Which of 12 crystals of space group C2/m has a shear modulus of 42 GPa, within 6 GPa? We calculate the shear modulus for one candidate at a time, with PET-OMAD-S in UPET. For each candidate, the volume per atom comes from earlier calculations. They are listed here.

| candidate | volume per atom (Å³) |
|---|---|
| Cd2Pb3Te5 | 30.628 |
| TiNbAl6 | 15.627 |
| CsYAl8 | 21.839 |
| TaV2MoC4 | 9.690 |
| Mg2PdPt | 15.914 |
| W6C5 | 10.745 |
| Cu2AgSn2 | 17.535 |
| TaWSi2Ge2 | 14.635 |
| TiAl4Mo | 15.107 |
| Ca6AlAu | 32.072 |
| Hf3Ti2MoN6 | 10.504 |
| HfTi2V3N6 | 9.234 |

The choice follows a trend seen in earlier results for crystals of space group C2/m. In these crystals, the shear modulus mostly falls as the volume per atom rises. A larger volume per atom usually means a lower shear modulus. TiAl4Mo comes first. It gives 79 GPa. That is too high. So the next crystal should have a larger volume per atom. We pick Cu2AgSn2, with 17.535 Å³. It gives 14 GPa. A straight line through the last two results puts the target at a volume per atom of about 16.489 Å³. Of the crystals left, Mg2PdPt comes closest, at 15.914 Å³. It gives 38 GPa. This crystal is the one that was sought, and the search stops.